This search looked for the biaxial strain in the (001) plane at which Sr2MnO4 (I4/mmm) had a volume per atom of 13.24 Å³, within 0.02 Å³. All runs used PBE in VASP. Calculations were possible only at -0.8, 0, +0.8 and +1.6 %, so the search was restricted to these settings.

Starting at -0.8 %, the calculation returned 12.96 Å³.

The result was too low, and it is known that stretching a crystal usually gives it more volume. The search therefore moved to +0.8 %, which gave 13.24 Å³. This met the requirement, and no further runs were made.